# Searching crystals of space group R32 for a target volume per atom

Among 10 crystals of space group R32, we look for a crystal whose volume per atom equals 10.55 Å³ within 0.30 Å³. Each candidate is calculated in turn with LDA in Quantum ESPRESSO.

For every candidate, the mean atomic mass is already known and appears in the following table.

| candidate | mean atomic mass (u) |
|---|---|
| LaYAl2O6 | 37.78 |
| Ag3AuS2 | 97.45 |
| TiNb5N6 | 49.70 |
| Al2Ru3Mo3 | 80.63 |
| Zr3O | 72.42 |
| ZrNb5N6 | 53.32 |
| HfNb5N6 | 60.59 |
| Al2W3Mo3 | 111.67 |
| Nb3V3As2 | 72.67 |
| LaScAl2O6 | 33.38 |

In earlier results for crystals of space group R32, the volume per atom is mostly larger where the mean atomic mass is higher. This guides which candidate we examine next.

A first calculation for Al2W3Mo3 gives 14.76 Å³.

To bring the value down, we select Al2Ru3Mo3, whose mean atomic mass of 80.63 u is lower, and obtain 14.04 Å³.

The value exceeds the target, and we choose ZrNb5N6, whose mean atomic mass is lower at 53.32 u. It gives 10.45 Å³.

This crystal therefore matches the target of 10.55 Å³, and the search stops after three runs.